Objective: identify which of 9 crystals that contain titanium has a Young's modulus of 133.80 GPa, within 10.00 GPa. The Young's modulus is calculated for one candidate at a time with optB88-vdW in SIESTA.

The candidates and their formation energy, as obtained in earlier calculations:

| candidate | structure | formation energy (eV/atom) |
|---|---|---|
| TiTaN2 | Imm2 | -1.7049 |
| TiZnNi2 | Pmmm | -0.4237 |
| TiPt3 | Cu3Au type | -0.8764 |
| ZrTiN2 | P4/mmm | -2.1433 |
| Ti2Co | antifluorite | -0.1077 |
| TiN | rock salt | -2.1910 |
| Ba2TiPbO6 | Fm-3m | -2.7468 |
| TiZn3 | Cu3Au type | -0.2186 |
| TiPd3 | Cu3Au type | -0.6507 |

Among crystals that contain titanium, a higher formation energy has mostly gone with a lower Young's modulus in earlier results. The next candidate is chosen on this basis.

Candidate 1: TiZnNi2. Calculated Young's modulus: 156.71 GPa. Since the value exceeds the target, the search moves to a higher formation energy. TiZn3, at -0.2186 eV/atom, gives 128.36 GPa. The search is complete: the crystal sought has been identified after two runs.